The question is which of 13 crystals that contain tellurium has a formation energy of -0.2647 eV/atom, within 0.0600 eV/atom. I calculated the formation energy for one candidate at a time, with SevenNet-0 in SevenNet. Below is the mean atomic mass of each candidate, known before the search.

\begin{tabular}{lrr}
\hline
candidate & structure & mean atomic mass (u) \\
\hline
V4AlTe8 & F-43m & 96 \\
Sr2Zr2Te3O3 & Pmmm & 79 \\
LiCuAgTeS3I & P1 & 66 \\
Rb2TeBrF6 & Fm-3m & 49 \\
NiTe2 & CdI2 type & 105 \\
CuBiTe2 & R-3m & 132 \\
PtPb3Te2Se2 & Pm & 154 \\
FeTe2 & Pnnm & 104 \\
Ge3SnTe4 & Cmmm & 106 \\
Cd5Te3Se2 & Cm & 110 \\
MgZnTe2 & Cm & 86 \\
Zn8Te3Se3S2 & Pmm2 & 75 \\
MgZnTe2 & R3m & 86 \\
\hline
\end{tabular}

For crystals that contain tellurium, earlier results link the two properties. Those with a higher mean atomic mass mostly have a higher formation energy. I picked candidates on that basis. LiCuAgTeS3I came first. Its formation energy is -0.3737 eV/atom. The result is below the target. I moved to a crystal with a higher mean atomic mass, Zn8Te3Se3S2 with 75 u. It comes out at -0.4383 eV/atom. The rule of thumb doesn't hold for Zn8Te3Se3S2. Its result moved away from the target, so mean atomic mass is not the whole story. Since the value is too low, the next candidate is MgZnTe2 (Cm), with a higher mean atomic mass of 86 u. Its result is -0.6949 eV/atom. MgZnTe2 (Cm) took the result further from the target. That shows the mean atomic mass is only a rough guide. Since the last result is too low, NiTe2 is chosen next for its higher mean atomic mass of 105 u. The calculation gives -0.2545 eV/atom. So this is the crystal that meets -0.2647 eV/atom.